Among 11 films with (11-20) faces, I searched for one whose electron affinity equals 4.42 eV to within 0.04 eV, using PBEsol+D3 calculations in GPAW 26.7.0, one candidate at a time. Before these calculations, I relaxed all structures with r2SCAN.

The band gap of each candidate is known from earlier calculations and is listed below.

```json
[
  {"candidate": "MgCd2Te2Se(11-20)", "crystal structure": "P3m1", "film": "6.7 Å", "band gap (eV)": 1.8},
  {"candidate": "ZnHgTeS(11-20)", "crystal structure": "P3m1", "film": "8.6 Å", "band gap (eV)": 1.2},
  {"candidate": "ZnHgTeSe(11-20)", "crystal structure": "R3m", "film": "6.4 Å", "band gap (eV)": 1.2},
  {"candidate": "HgZnTe2(11-20)", "crystal structure": "R3m", "film": "11.1 Å", "band gap (eV)": 0.9},
  {"candidate": "InAlSb2(11-20)", "crystal structure": "R3m", "film": "4.5 Å", "band gap (eV)": 1.3},
  {"candidate": "GaAgO2(11-20)", "crystal structure": "R-3m", "film": "9.0 Å", "band gap (eV)": 0.7},
  {"candidate": "Al2InBP4(11-20)", "crystal structure": "P3m1", "film": "9.4 Å", "band gap (eV)": 0.9},
  {"candidate": "NaInSe2(11-20)", "crystal structure": "R-3m", "film": "9.9 Å", "band gap (eV)": 1.0},
  {"candidate": "Al2GaAs3(11-20)", "crystal structure": "P3m1", "film": "4.0 Å", "band gap (eV)": 1.9},
  {"candidate": "GaInS3(11-20)", "crystal structure": "R3c", "film": "9.5 Å", "band gap (eV)": 1.0},
  {"candidate": "Al2GaN3(11-20)", "crystal structure": "P-3m1", "film": "5.8 Å", "band gap (eV)": 0.3}
]
```

For films with (11-20) faces, earlier calculations show that the electron affinity mostly falls as the band gap rises: a larger band gap usually comes with a smaller electron affinity. This guided my choice. The first candidate is InAlSb2(11-20), whose electron affinity comes out as 3.59 eV. To raise the result, I turned to Al2GaN3(11-20), which has a smaller band gap of 0.3 eV. Its result is 4.42 eV. This crystal is therefore the one I was looking for.